Goal: find the biaxial strain in the (10-10) plane at which the mean nearest-neighbour distance of EuSnN2 (P3m1) is 2.166 Å, give or take 0.001 Å. The calculations are done with PBE in VASP 6.6.1. The available settings are -3, -2, -1 and 0 %, and no others can be run.

The first run, at -2 %, gives 2.161 Å. The value so far is too low. Since stretching a crystal usually moves its atoms apart, the next setting to try is 0 %, and it gives 2.171 Å.

The last two runs, joined by a straight line, point to about -1.0 %. So we take -1 %, the closest available setting, which gives 2.166 Å. This falls inside the tolerance, so the search is finished.